# Tuning the effective electron mass of HgSbS3 (single layer) by share of S replaced by Se

Runs with PBEsol in Quantum ESPRESSO 7.5 search for the share of S replaced by Se that brings the effective electron mass of HgSbS3 (single layer) to 0.137 mₑ, within 0.010 mₑ. Runs are possible only at 0, 33.3, 66.7, 83.3 and 100 %.

The first run, at 66.7 %, gives 0.196 mₑ. The value exceeds the target. To find the direction, a second run is made at 100 %. Result: 0.130 mₑ.

Close enough to 0.137 mₑ. The search stops after two runs. Interpolation between the runs puts exactly 0.137 mₑ at roughly 96.5 %.